## Finding the biaxial strain in the (100) plane that gives Zr3N2O3 (Cmc2_1) the right in-plane stress

This search looks for the biaxial strain in the (100) plane that brings the in-plane stress of Zr3N2O3 (Cmc2_1) to -3.230 GPa, to within 0.600 GPa, using PBEsol in VASP. Runs are available at -2, -1, +1 and +2 % and at no other settings.

The search begins at -2 %, where the result is -5.996 GPa. It is known that more stretching needs more tensile stress. Since the value found so far is too low, the search shifts accordingly to +1 %, where the result is 2.721 GPa. Fitting a straight line to the last two points puts the target near -1.0 %. At -1 %, the nearest setting available, the result is -2.908 GPa. The run at -1 % gives -2.908 GPa, close enough to -3.230 GPa. The search is complete.